Which of the 12 crystals of space group I4/mmm reaches a formation energy of -0.4156 eV/atom, within 0.0700 eV/atom, follows from calculations with LDA in VASP, run for one candidate at a time.

The table below lists the mean nearest-neighbour distance for each candidate, taken from earlier calculations.

```
candidate  mean nearest-neighbour distance (Å)
W2Ge3                                   2.6579
In4Au3                                  2.9379
TaNi3                                   2.5147
LiPt8                                   2.6739
Hf4TaC5                                 2.2477
HfTa2C3                                 2.2180
TiAl4Cu                                 2.5989
NiAgSn                                  2.6326
LaNi2Ge2                                2.5138
ZrNb4N5                                 2.1670
RbZn2Al2                                2.7700
Sc2InN3                                 2.1990
```

In earlier results for crystals of space group I4/mmm, the formation energy is mostly higher when the mean nearest-neighbour distance is larger. The candidates are chosen with this in mind.

The first candidate is LiPt8. Its formation energy is -0.1833 eV/atom. Since the value lies above the target, the search picks TiAl4Cu, whose mean nearest-neighbour distance of 2.5989 Å is smaller. It gives -0.0281 eV/atom. The result for TiAl4Cu moves away from the target, against the rule of thumb, so the mean nearest-neighbour distance does not settle the matter alone. Since the value lies above the target, the search picks LaNi2Ge2, whose mean nearest-neighbour distance of 2.5138 Å is smaller. It gives -0.7406 eV/atom. A linear estimate from the last two results places the target near a mean nearest-neighbour distance of 2.5526 Å. The closest candidate left is TaNi3, at 2.5147 Å, which yields -0.4027 eV/atom. This crystal is the one the search looks for, so the search stops here.